We looked for the number of layers that brings the ionisation energy of SnO (Pmn2_1) to 5.12 eV (tolerance 0.03 eV), calculating with PBE+D3(BJ) in VASP. Only 1, 2, 3 and 4 layers can be used as settings for the runs.

We started at 4 layers, which gives 4.88 eV. The opening run used the end setting and fell short. Only one side of the range is left to try, so the next run uses 3 layers, giving 4.96 eV. Right direction, not far enough: the run at 1 layer yields 5.39 eV. Between 1 layer and 3 layers the target must be crossed, so 2 layers comes next. It gives 5.13 eV. This is close enough to 5.12 eV, and the search ends after four runs.